### Ni8Si7Ge (Pm): the share of Ni replaced by Pt that gives the wanted lattice parameter b

Calculations with PET-OMat-S in UPET 0.3.1 are used to find the share of Ni replaced by Pt at which Ni8Si7Ge (Pm) has a lattice parameter b of 3.48 Å, to within 0.02 Å. Calculations are available for 0, 37.5, 62.5, 87.5 and 100 % only.

A first run at 100 % gives 3.65 Å. Since the value at the extreme setting was already too high, the search is limited to the settings on one side. 62.5 % is tried next and gives 3.56 Å.

A straight line through the last two runs reaches the target at about 29 %. The nearest available setting, 37.5 %, gives 3.47 Å. This is within the tolerance, and the search is ended.